Searching among crystals of two elements for a given density

The problem is to find which of 15 crystals of two elements has a density of 17.0 g/cm³, within 0.3 g/cm³. The density is calculated with PBE+D3 in ABINIT 10.8.3, for one candidate at a time. Each candidate's mean atomic mass is known already, and the table below lists it.

```
candidate	structure	mean atomic mass (u)
PdTe2	CdI2 type	121
TiAu	WC type	122
CdSe	wurtzite	96
SnSe2	CdI2 type	92
SnO	P4/nmm	67
PbO	P4/nmm	112
PdPt	R-3m	151
TiAs	zinc blende	61
SnO2	P4_2/mnm	50
TiRh	P4/mmm	75
AlRu	CsCl type	64
CrB2	P6/mmm	25
NbRh	P4/mmm	98
MgB2	P6/mmm	15
TiAs	NiAs type	61
```

Earlier results for crystals of two elements show that those with a higher mean atomic mass mostly have a higher density as well. This guides the choice of the next candidate. The search starts at CrB2, whose calculated density is 5.4 g/cm³. This is too low, so a crystal with a higher mean atomic mass is taken next: PdPt, with a mean atomic mass of 151 u. It gives 16.9 g/cm³. This meets the requirement, and the search is complete after two runs.